Searching mercury-doped crystals for a target substitution energy

Here 16 mercury-doped crystals are searched for a substitution energy of 2.17 eV, within 0.30 eV, with one candidate at a time calculated by PBEsol in VASP 6.6.1. Listed below is the change in volume per atom of each candidate, taken from earlier calculations.

| candidate | crystal structure | defect | change in volume (%) |
|---|---|---|---|
| GaIn3S6 | R3 | Hg-doped, cell of 30 atoms | 0.3 |
| AlSb | Pa-3 | Hg-doped, cell of 32 atoms | 0.3 |
| Al5InSb6 | C222 | Hg-doped, cell of 24 atoms | 0.9 |
| Al7Si | P4/mmm | Hg-doped, cell of 64 atoms | 0.9 |
| MgTe | wurtzite | Hg-doped, cell of 36 atoms | 0.2 |
| BaMg2Tl | Heusler | Hg-doped, cell of 32 atoms | -0.8 |
| ScAlGaN3 | I4mm | Hg-doped, −2% biaxial strain in the (001) plane, cell of 30 atoms | 4.2 |
| ScAl2InN4 | R3m | Hg-doped, cell of 32 atoms | 0.9 |
| BN | zinc blende | Hg-doped, cell of 54 atoms | 5.6 |
| MgAl2S4 | Pnma | Hg-doped, cell of 28 atoms | 1.0 |
| Sc3InN4 | I4/mmm | Hg-doped, cell of 32 atoms | 0.6 |
| ScAl2InS6 | R3 | Hg-doped, cell of 40 atoms | 1.8 |
| AlGaIn3P5 | R3m | Hg-doped, cell of 40 atoms | 0.7 |
| AlMo3 | Pm-3n | Hg-doped, cell of 32 atoms | 1.1 |
| Cu3PTe4 | I-42m | Hg-doped, cell of 32 atoms | 2.5 |
| InCu3O2 | R-3m | Hg-doped, cell of 24 atoms | 0.6 |

For mercury-doped crystals, earlier results indicate that the substitution energy is mostly higher where the change in volume per atom is larger. The search uses this as a guide. The first candidate is Hg-doped ScAl2InS6, and its substitution energy comes out as 3.70 eV. Since the result is too high, the next candidate has a smaller change in volume per atom. This is Hg-doped AlMo3, at 1.1 %, and it gives 2.30 eV. The crystal thus meets the target within the tolerance, and the search ended.